### Screening crystals of three elements for a specified formation energy

Which of 10 crystals of three elements has a formation energy of -2.055 eV/atom, within 0.080 eV/atom? To find out, the formation energy was calculated for one candidate after another with PBEsol in VASP. Earlier calculations give the mean nearest-neighbour distance for every candidate, as shown in the following table.

| candidate | mean nearest-neighbour distance (Å) |
|---|---|
| ScAuO2 (P6_3/mmc) | 2.05 |
| NbVO4 (C2/c) | 1.93 |
| Co3RuSi8 (Cmmm) | 2.31 |
| BaAg2As2 (I4/mmm) | 2.82 |
| Hg8Te7S (Pmmm) | 2.91 |
| NaIF2 (R-3m) | 2.11 |
| Zn2CdS3 (Cmc2_1) | 2.36 |
| Ti3NbSi8 (C222) | 2.53 |
| Al3In2As5 (R3m) | 2.49 |
| Al3AsN2 (Imm2) | 1.99 |

In earlier results for crystals of three elements, the mean nearest-neighbour distance and the formation energy mostly rise together, with a larger mean nearest-neighbour distance going with a higher formation energy, and this guided the choice.

The calculation for BaAg2As2, the first candidate, gives -0.497 eV/atom. The value is above the target, so the next candidate has a smaller mean nearest-neighbour distance. This is Co3RuSi8 (2.31 Å), which gives -0.506 eV/atom. As this is too high, a crystal with a smaller mean nearest-neighbour distance was needed, and Al3AsN2, at 1.99 Å, gives -0.919 eV/atom. Since the result is too high, I moved to NbVO4, whose mean nearest-neighbour distance is smaller at 1.93 Å, and this gives -2.552 eV/atom. The closest result obtained was -2.552 eV/atom, for NbVO4. According to the trend in the results and the guiding rule, a mean nearest-neighbour distance between 1.93 Å and 1.99 Å would be needed, but no candidate left to try had a value in that range, and so the search was brought to an end at this point.